To find a crystal among 15 crystals of two elements with a volume per atom of 10.68 Å³ (within 0.80 Å³), candidates were calculated one after another at the SCAN level using VASP.

Each candidate's mean atomic mass, known in advance, is listed below.

```
candidate    structure  mean atomic mass (u)
TiO          CsCl type                    32
HfBe2           P6/mmm                    66
SiO2            P6_422                    20
CoO            WC type                    37
CsMg3             Pmm2                    51
CoP             P4/mmm                    45
TiTe       zinc blende                    88
Al2O3            P-3m1                    20
FeO          rock salt                    36
SnO             Pmn2_1                    67
ZnS           wurtzite                    49
InPd         rock salt                   111
Be3C            I4/mmm                    10
ScSi         rock salt                    37
AlO          CsCl type                    21
```

Since earlier results for crystals of two elements show that a higher mean atomic mass mostly goes with a larger volume per atom, the candidates are chosen with this in mind. Calculated first, TiO has a volume per atom of 9.06 Å³. Being too low, this led us to a candidate with a higher mean atomic mass, namely CoO (37 u), for which the calculation gives 9.23 Å³. The value lies below the target, and the next candidate, CoP, has a higher mean atomic mass of 45 u. It yields 10.81 Å³. With this result, the search has found the crystal it was looking for, after three runs.